**Finding the biaxial strain in the (0001) plane that gives SiC (R3m) a target density**

This search looks for the biaxial strain in the (0001) plane that brings the density of SiC (R3m) to 2.97 g/cm³, to within 0.01 g/cm³, using PBEsol calculations in VASP 6.6.1. The workflow accepts 0, +1.5, +3 and +4.5 % as settings and no others.

Starting at 0 %, the run returns 3.22 g/cm³. The result is too high, and because stretching a crystal usually lowers its density, the search moves to +3 %. This run gives 3.05 g/cm³.

Drawing a straight line through the last two results puts the target near +4.4 %. The next run uses +4.5 % and gives 2.97 g/cm³. With this result inside the tolerance, the workflow finishes after three runs.